**Finding a crystal with a target shear modulus among crystals that contain silicon**

The aim is to find, among 10 crystals that contain silicon, one with a shear modulus of 112.4 GPa to within 4.0 GPa. I compute the shear modulus for one candidate at a time using rigid-ion Morse in LAMMPS. Earlier calculations give the mean nearest-neighbour distance for each candidate, as summarised below.

```
candidate   structure  mean nearest-neighbour distance (Å)
SiGe2SnO8        P2/m                                 1.86
MgSiO3            R-3                                 1.76
Sr2SiGeO6        Pmma                                 2.03
SiSn3O8           R-3                                 1.92
Si3Ge2O10        Imm2                                 1.63
Zr6SiGeO16         C2                                 1.92
ZnSiO3            R-3                                 1.75
SnSiO4           Pnc2                                 1.71
Mg2ZnSiO5        Cmme                                 1.79
Si6GeSnO16         C2                                 1.61
```

Since earlier results for crystals that contain silicon mostly pair a larger mean nearest-neighbour distance with a higher shear modulus, I use the mean nearest-neighbour distance to pick which candidate to try. I begin with Si3Ge2O10 and find a shear modulus of 25.8 GPa. Too low. A crystal with a larger mean nearest-neighbour distance comes next, namely SiSn3O8 at 1.92 Å, which gives 111.8 GPa. This crystal is the one sought, as its value is close enough to 112.4 GPa to meet the tolerance.